# What biaxial strain in the (001) plane brings the maximum zone-centre phonon frequency without LO shift of NbSi2 (Cmcm) to a target value

Which biaxial strain in the (001) plane brings the maximum zone-centre phonon frequency without LO shift of NbSi2 (Cmcm) to 360.01 cm⁻¹, give or take 2.00 cm⁻¹? The calculations below, done with MACE-MPA-0 in MACE, settle it. As for the grid, it covers -1.2, 0, +1.2 and +2.4 % and nothing in between, since no other settings could be run.

At +2.4 %, the first calculation comes out at 333.32 cm⁻¹. With the first run at the end of the range already too low, the search could only move one way. Running 0 % gave 358.88 cm⁻¹. Close enough: the result is within tolerance, and two runs were needed in total.